Using PET-OMat-S in UPET, we search for the strain along [010] under uniaxial stress that brings the mean nearest-neighbour distance of Zr4Ti2NbMoSi8 (Cm) to 2.533 Å, accepting any result within 0.001 Å. The calculations can be done at -2.4, -1.6, -0.8 and 0 % and at no other settings.

At 0 %, the starting point, the result is 2.538 Å. Our current value was too high. Physics helps here: stretching a crystal usually moves its atoms apart. That fixes the side of the next setting, −1.6 %, and the run there gave 2.529 Å. A linear estimate from the two most recent runs gives about −0.89 %. The nearest available setting is −0.8 %, which yields 2.534 Å. This lies close enough to the target value of 2.533 Å, so no further runs are needed.